### Crystals of space group I-42m screened for a given minimum direct gap

It is to be determined which of 10 crystals of space group I-42m reaches a minimum direct gap of 1.244 eV, with a tolerance of 0.070 eV. The calculations are run one candidate at a time in the unnamed code, with r2SCAN.

For reference, formation energy is listed below for all candidates, taken from calculations made earlier.

```json
[
  {"candidate": "SrCu2SiS4", "formation energy (eV/atom)": -1.0543},
  {"candidate": "BeAl2SiP4", "formation energy (eV/atom)": -0.5711},
  {"candidate": "Mg2GaAgTe4", "formation energy (eV/atom)": -0.6873},
  {"candidate": "MgCu2GeTe4", "formation energy (eV/atom)": -0.3362},
  {"candidate": "Zn2GaAgTe4", "formation energy (eV/atom)": -0.4476},
  {"candidate": "Mg2GaAgS4", "formation energy (eV/atom)": -1.1630},
  {"candidate": "ZnGa2SnN4", "formation energy (eV/atom)": -0.3484},
  {"candidate": "SrCaTi2O6", "formation energy (eV/atom)": -3.4380},
  {"candidate": "Mg2GaAgSe4", "formation energy (eV/atom)": -1.0010},
  {"candidate": "BaSrZr2O6", "formation energy (eV/atom)": -3.5848}
]
```

Among crystals of space group I-42m, a higher formation energy has mostly been found together with a smaller minimum direct gap in earlier results. The choice of the next candidate was guided by this.

First, Mg2GaAgTe4 is tried, giving 1.730 eV. With the result above the target, MgCu2GeTe4 is calculated next, as its formation energy of -0.3362 eV/atom is higher. This yields 0.391 eV. The linear estimate from the last two results is a formation energy of about -0.5599 eV/atom. The remaining candidate nearest to that is BeAl2SiP4, at -0.5711 eV/atom, and it gave 1.629 eV. Following a straight line through the last two results, a formation energy of about -0.4980 eV/atom should fit. Zn2GaAgTe4, with -0.4476 eV/atom, is the nearest remaining and gives 1.207 eV. This crystal matches the target of 1.244 eV within the tolerance and is taken as the result of the search.